We wish to know the biaxial strain in the (100) plane at which the volume per atom of SnO2 (rutile) comes to 12.16 Å³, give or take 0.01 Å³. Calculations with PET-MAD-S 1.6, carried out in UPET 0.3.1, will settle the question. The calculations can be carried out only at the following settings: -0.75, 0, +0.75 and +1.5 %.

Starting at +1.5 %, the result is 12.22 Å³.

It is known that stretching a crystal usually gives it more volume. With the present result too high, that points us towards 0 %, and the calculation there gives 12.09 Å³.

From a linear estimate, about +0.81 % should hit the target. The closest available setting is +0.75 %, and its result is 12.16 Å³.

This lies within the tolerance, so we are finished after three runs.

All of the calculations discussed so far are summarised below, in the order in which they were made.

<table>
<tr><th>strain (%)</th><th>volume per atom (Å³)</th></tr>
<tr><td>1.5</td><td>12.22</td></tr>
<tr><td>0</td><td>12.09</td></tr>
<tr><td>0.75</td><td>12.16</td></tr>
</table>